Matching a desired electronic permittivity within a set of crystals that contain chlorine

This search goes through 10 crystals that contain chlorine to find one with an electronic permittivity of 3.12 within 0.05. The calculations use PBE in ABINIT, one crystal at a time. Previous calculations have established the minimum direct gap of each candidate. These values are collected here.

```
candidate           minimum direct gap (eV)
CdHClO (P6_3mc)                         2.5
CaHCl (P6_3/mmc)                        3.7
NaLiBrCl (R3m)                          4.5
AgCl (zinc blende)                      1.3
Na6BrCl5 (Cmmm)                         4.8
Na3I2Cl (P-3m1)                         3.3
CsRbICl (P4mm)                          4.1
Li2BrCl (R-3m)                          5.0
CsKICl (R3m)                            3.8
BaCSNCl (P2_1/m)                        4.2
```

Among crystals that contain chlorine, a larger minimum direct gap has mostly gone together with a lower electronic permittivity in earlier results. The search uses this as a guide.

The search begins with NaLiBrCl. Its calculated electronic permittivity is 2.91. The result lies below the target. We therefore move to a smaller minimum direct gap and calculate CsRbICl (4.1 eV), which yields 2.46. Contrary to the rule of thumb, CsRbICl lies further from the target than before. So the minimum direct gap does not decide alone, and we go on. To bring the value up, we go to a smaller minimum direct gap. The candidate CdHClO, at 2.5 eV, gives 3.49. From a linear estimate through the last two results, the target lies near a minimum direct gap of 3.1 eV. The closest remaining candidate is Na3I2Cl, at 3.3 eV, which gives 3.12. This crystal is the one sought, and the search ends with four runs in total.